For MgCdS2 (P3m1), the share of S replaced by Se is varied until the lattice parameter a comes to 4.34 Å, within 0.01 Å. The calculations use MACE-MPA-0 in MACE. The available settings are 0, 16.7, 66.7, 83.3 and 100 %, and runs at any other setting are not possible.

A first calculation at 83.3 % yields 4.31 Å.

This is below the target. One run does not show which way to go, so a second run is made at 100 %. It gives 4.34 Å. This matches the target within tolerance. Two runs in total.